Among 15 crystals that contain oxygen, which one has a density of 3.74 g/cm³, to within 0.20 g/cm³? Each candidate is calculated in turn with PET-MAD-S 1.6+D3(BJ), using UPET. The following table gives the known mean atomic mass for each candidate.

```
candidate  structure  mean atomic mass (u)
LiTaO3           R3c                  47.2
SrBi2O6        P-31m                  66.8
AlInO3           R32                  38.0
HfO2        P4_2/nmc                  70.2
TiO2            Pa-3                  26.6
Tl2O            R-3m                 141.6
GaIn3O6           R3                  51.0
ZnCdO2           R3m                  52.4
Ba2ZnMoO6      Fm-3m                  53.2
TaVO5             Pm                  44.6
SnO2        I4_1/amd                  50.2
Zn2CdO3        I-4m2                  48.5
Ca2ZrSnO6      Fm-3m                  38.6
TiO2        P4_2/mnm                  26.6
MgSiO3           R-3                  20.1
```

Previous work on crystals that contain oxygen shows that a higher mean atomic mass mostly comes with a higher density, which gives us a sensible order in which to try the candidates. First, HfO2 is calculated, giving a density of 10.57 g/cm³. Since the value is too high, we try MgSiO3, whose mean atomic mass is lower at 20.1 u. The result is 3.85 g/cm³. This crystal meets the requirement, so no further candidates need to be checked.